The aim is the strain along [001] under uniaxial stress at which W2Mo2SeS7 (Cm) has a transverse strain of 0.102 %, within 0.020 %. Runs with MACE-MPA-0+D3(BJ) in MACE 0.3.16 are used to find it. Runs are available only at -1, -0.5, +0.5 and +1 %.

The search starts at −1 %, which gives 0.191 %. It is known that a crystal that is stretched in one direction usually shrinks across it. The value so far being too high, +0.5 % was chosen next and gave −0.088 %. By a straight line through the two latest values, the target lies at about −0.52 %. At −0.5 %, the nearest setting, the result is 0.096 %. The target of 0.102 % is met within the tolerance, and the search is complete.

Below, each run appears in the order in which it was made.

```
strain (%)	transverse strain (%)
-1	0.191
0.5	-0.088
-0.5	0.096
```